## Finding the pressure that gives Al2O3 (R-3c) a target basal-plane lattice thermal conductivity at 300 K

At which pressure does the basal-plane lattice thermal conductivity at 300 K of Al2O3 (R-3c) come to 39.79 W/(m K), within 1.00 W/(m K)? Calculations with PBEsol in VASP answer the question. A run is possible at 0, 5, 10, 15 and 20 GPa, and at no setting in between or beyond.

Starting at 0 GPa, the calculation gives 33.81 W/(m K). A value that is too low at the outermost setting leaves only one direction open. The search therefore tries 10 GPa next and obtains 46.17 W/(m K). Drawing a straight line through the last two results, we expect the target at about 4.8 GPa. The run at 5 GPa, the nearest option, yields 39.98 W/(m K). That matches the target of 39.79 W/(m K) within the tolerance, and the search ends after three runs.